Target: a density of 6.164 g/cm³ for GaN (wurtzite), within 0.007 g/cm³, to be reached by adjusting the strain along [0001] under uniaxial stress. Runs use PET-OMAD-S in UPET. We can run at -2, -1, 0, +1 and +2 %, nothing in between.

Starting at +1 %: 6.070 g/cm³. Next run: 0 %, chosen because the value is too low and stretching a crystal usually lowers its density. It gives 6.108 g/cm³. The step helped but fell short. Continuing to -1 % gives 6.146 g/cm³. Not far enough yet. The next run, further along at -2 %, gives 6.183 g/cm³. Neither -2 % nor -1 % is within the tolerance, although 6.164 g/cm³ falls between their results and no available setting lies between them. Best: -1 %, 6.146 g/cm³. Interpolating linearly gives about -1.5 %.